**Looking for the right effective hole mass among crystals that contain calcium**

Which of these 12 crystals that contain calcium has an effective hole mass of 0.526 mₑ, within 0.040 mₑ? We find out by calculating effective hole mass for one candidate after another with r2SCAN in the unnamed plane-wave code. Earlier calculations give us the band gap for each candidate, listed here:

\begin{tabular}{lr}
\hline
candidate & band gap (eV) \\
\hline
SrCaHf2O6 (I-42m) & 4.781 \\
CaTi2SnO6 (P4mm) & 1.273 \\
Ca2MgHg3O6 (C2/m) & 2.681 \\
CaWPb2O6 (I4/m) & 2.420 \\
CaHfAl2O6 (R32) & 4.562 \\
Ca4BiPO (I4mm) & 1.439 \\
Ca2Zn3Te3Se2 (R3m) & 0.994 \\
Ca2Mg4TeS5 (C2/m) & 2.148 \\
CaZrAl2O6 (P4/mmm) & 2.164 \\
CaMgAlAgS4 (I-4) & 2.698 \\
BaCa3Sb2O (I4mm) & 1.131 \\
Ca2TaN3 (C2/m) & 1.242 \\
\hline
\end{tabular}

In crystals that contain calcium, the trend from earlier results is that the effective hole mass is mostly larger where the band gap is larger. We'll let that guide the choice. First up is CaTi2SnO6: 0.674 mₑ. Since the result is above the target, we pick Ca2Zn3Te3Se2 with its smaller band gap of 0.994 eV. That gives 0.496 mₑ. This crystal fits, and the search ends after two runs.